Selecting from crystals that contain tungsten by maximum zone-centre phonon frequency without LO shift

The question is which of 14 crystals that contain tungsten has a maximum zone-centre phonon frequency without LO shift of 273.4 cm⁻¹, within 20.0 cm⁻¹. The maximum zone-centre phonon frequency without LO shift is calculated with PBE in GPAW 26.7.0, one candidate at a time.

The table below lists the mean nearest-neighbour distance of every candidate, taken from earlier calculations.

```json
[
  {"candidate": "TiW (Cmmm)", "mean nearest-neighbour distance (Å)": 2.75},
  {"candidate": "Ni2W (I4/mmm)", "mean nearest-neighbour distance (Å)": 2.53},
  {"candidate": "PtW (P4/mmm)", "mean nearest-neighbour distance (Å)": 2.74},
  {"candidate": "AlWN2 (P3m1)", "mean nearest-neighbour distance (Å)": 1.91},
  {"candidate": "WSiGe (I4mm)", "mean nearest-neighbour distance (Å)": 2.65},
  {"candidate": "NbW (Cmmm)", "mean nearest-neighbour distance (Å)": 2.80},
  {"candidate": "TaWC2 (P4/mmm)", "mean nearest-neighbour distance (Å)": 2.21},
  {"candidate": "WMoSi2Ge2 (Cmmm)", "mean nearest-neighbour distance (Å)": 2.65},
  {"candidate": "WGe2 (I4/mmm)", "mean nearest-neighbour distance (Å)": 2.70},
  {"candidate": "AlNi2W (Heusler)", "mean nearest-neighbour distance (Å)": 2.56},
  {"candidate": "TiAlWMo (F-43m)", "mean nearest-neighbour distance (Å)": 2.73},
  {"candidate": "TaW2Mo (P4/mmm)", "mean nearest-neighbour distance (Å)": 2.78},
  {"candidate": "W3MoSi8 (Cmmm)", "mean nearest-neighbour distance (Å)": 2.61},
  {"candidate": "W3Si4Ge2 (C2/m)", "mean nearest-neighbour distance (Å)": 2.63}
]
```

In crystals that contain tungsten, as earlier results show, the maximum zone-centre phonon frequency without LO shift mostly falls as the mean nearest-neighbour distance rises, being lower where the mean nearest-neighbour distance is larger, and the choice follows this.

1. The calculation for WMoSi2Ge2, taken first, yields 378.9 cm⁻¹.
2. Too high. Moving to a larger mean nearest-neighbour distance, the next candidate is NbW (2.80 Å), which gives 225.8 cm⁻¹.
3. A straight line through the two latest results suggests a mean nearest-neighbour distance near 2.75 Å. The remaining crystal closest to it is TiW (2.75 Å), with a result of 231.9 cm⁻¹.
4. The result is too low, which points to a smaller mean nearest-neighbour distance. The next candidate is therefore WGe2, with a mean nearest-neighbour distance of 2.70 Å, and it gives 263.3 cm⁻¹.

With this value inside the tolerance, the search is complete after four runs.